### Locating a chosen band gap within crystals of space group R3m

The aim of this search is a band gap of 1.972 eV within 0.080 eV among 9 crystals of space group R3m. The band gap of each candidate was calculated individually with PBE+rVV10L in VASP. Earlier calculations provide the volume per atom for each candidate, as listed in the following table.

```
candidate	volume per atom (Å³)
TaS2	19.7
Al2Ga3As5	23.4
GaAlN2	11.1
In2SbAs	32.5
GaAlP2	20.7
GaAlAs2	23.4
SrTiO3	12.2
GeSb2Te2Se2	28.5
AlGaBi2	32.8
```

Among crystals of space group R3m, a larger volume per atom has mostly gone with a smaller band gap in earlier results, and I chose candidates accordingly. The first candidate is GaAlP2, whose band gap comes out as 1.543 eV. Since the result falls short of the target, the next candidate has a smaller volume per atom. I took TaS2 (19.7 Å³) and obtained 0.000 eV. The result of TaS2 departs from the expected trend and moves away from the target, so more than the volume per atom is involved. The search went on. To raise the result, I turned to GaAlN2, which has a smaller volume per atom of 11.1 Å³. Its result is 2.533 eV. Linearly, the last two results suggest a volume per atom of roughly 13.0 Å³. The nearest remaining candidate, SrTiO3 (12.2 Å³), gives 1.990 eV. The search therefore ends here, with this crystal as the one sought.